### Target effective electron mass in crystals of three elements

The task is to identify which of 8 crystals of three elements has an effective electron mass within 0.03 mₑ of 0.47 mₑ, calculating the effective electron mass with v2-sregTM in VASP for one candidate at a time. The geometries come from a prior relaxation with HSE06.

The candidates and their minimum direct gaps, as obtained in earlier calculations, are as follows.

| candidate | minimum direct gap (eV) |
|---|---|
| TiSiO4 (F-43m) | 4.61 |
| CaSn2O5 (C2/c) | 1.91 |
| CaPb2O5 (C2/c) | 0.64 |
| CaCu2Te2 (P-3m1) | 1.38 |
| CaCu2S2 (P-3m1) | 1.27 |
| CaCu2Se2 (P-3m1) | 0.90 |
| Ga2In3P5 (I-4m2) | 1.17 |
| Y2C3N6 (C2/m) | 2.63 |

Within crystals of three elements, earlier results link a larger minimum direct gap to a larger effective electron mass in most cases. Candidates are chosen with this in mind.

We start with Ga2In3P5: 0.10 mₑ. To bring the value up, CaSn2O5 is chosen for its larger minimum direct gap of 1.91 eV. It yields 0.30 mₑ. From a straight line through the last two points, the target lies at a minimum direct gap of about 2.54 eV, so Y2C3N6, the nearest remaining candidate at 2.63 eV, is next and gives 0.79 mₑ. With three runs completed, the results and the guiding rule narrow the minimum direct gap of the wanted crystal to the range from 1.91 eV to 2.63 eV. The candidate list contains no untried crystal in this range, so the search ends here. The nearest result was 0.30 mₑ, for CaSn2O5.